The question is which of 8 crystals that contain bismuth has a formation energy of -1.4044 eV/atom, within 0.0500 eV/atom. I calculated the formation energy for one candidate at a time, with PBEsol in the unnamed plane-wave code.

From earlier calculations we have the volume per atom for each candidate:

| candidate | structure | volume per atom (Å³) |
|---|---|---|
| TaSn2BiO6 | P4/mmm | 14.8 |
| Sc2BiP | P6_3/mmc | 21.7 |
| Li2VBiO6 | R3 | 11.0 |
| NiAuSn6Bi2 | C2 | 24.6 |
| Bi4IBr3O4 | Pm | 22.3 |
| InBiS2 | P2_1/m | 25.3 |
| Bi2SeS2 | Pnma | 25.3 |
| Ge2BiSbTe5 | P1 | 30.7 |

For crystals that contain bismuth, earlier results link the two properties. Those with a larger volume per atom mostly have a higher formation energy. I picked candidates on that basis.

1. I started with Sc2BiP, which gives -1.1485 eV/atom.
2. Too high, so I picked TaSn2BiO6, whose volume per atom is smaller at 14.8 Å³. Its result is -1.4181 eV/atom.

That matches the target of -1.4044 eV/atom. The search ends with this crystal, after two runs.